At which biaxial strain in the (0001) plane does ZrN (NiAs type) have a volume per atom of 12.0 Å³? We accept a deviation of 0.1 Å³. The calculations use LDA in CP2K. You can run the calculation at -3, -1.5, 0, +1.5 and +3 %, but at no other setting.

The first run is at -1.5 %. It gives 11.3 Å³. The current value is too low. Because stretching a crystal usually gives it more volume, the next setting is +1.5 %. This run gives 11.8 Å³. We draw a straight line through the last two results. It meets the target at about +2.7 %. We run at +3 %, the closest setting we have, and get 12.1 Å³. We are close enough to 12.0 Å³ now, so we stop. In total we made three runs.

The following table gives each run from the steps above, in the order they were made.

| strain (%) | volume per atom (Å³) |
|---|---|
| -1.5 | 11.3 |
| 1.5 | 11.8 |
| 3 | 12.1 |